The question is which biaxial strain in the (001) plane brings the band gap of AlPO4 (I-4) to 9.114 eV, within 0.010 eV. Calculations with G0W0@PBE in VASP answer it. Structure relaxation used a different method: r2SCAN. Runs are possible only at -2, -1, 0, +1 and +2 %.

Run one is at 0 %. It gives 9.059 eV. The result lies below the target. With one point, the trend is unknown. The next run, at −1 %, gives 9.108 eV. The value falls inside the tolerance. The search took two runs in all.